We looked for the share of Sn replaced by Zr at which the lattice parameter b of GeSn3O8 (P2/m) comes to 3.1453 Å, allowing a tolerance of 0.0010 Å. Each run used PBEsol in VASP 6.6.1. Bear in mind that we can only look at 0, 33.3, 66.7 and 100 %, since those are the settings for which runs can be done here.

Starting from 66.7 %, the first result is 3.1492 Å. Too high so far, and one point is not enough to choose a direction. The second run, at 0 %, gives 3.1455 Å. That meets the target within the tolerance, which ends the search after two runs.